**Target volume per atom for In4AsP3 (R3m): search over the biaxial strain in the (0001) plane**

Sought is the biaxial strain in the (0001) plane at which In4AsP3 (R3m) has a volume per atom of 26.38 Å³ (within 0.07 Å³). Calculations with PBE+D3(BJ) in CP2K are used for this. Runs may be carried out at -2, -1, 0, +1 and +2 %, and at no other settings.

A first run at 0 % gives 26.54 Å³. Because stretching a crystal usually gives it more volume, a value that is too high indicates on which side the next setting should lie. The setting -1 % was taken and yielded 26.18 Å³. No available setting gives a result within the tolerance. The target of 26.38 Å³ lies between the results for the neighbouring settings -1 % and 0 %, but neither result is close enough. The closest is 0 %, with 26.54 Å³. A straight line between the two results reaches 26.38 Å³ at about -0.4 %.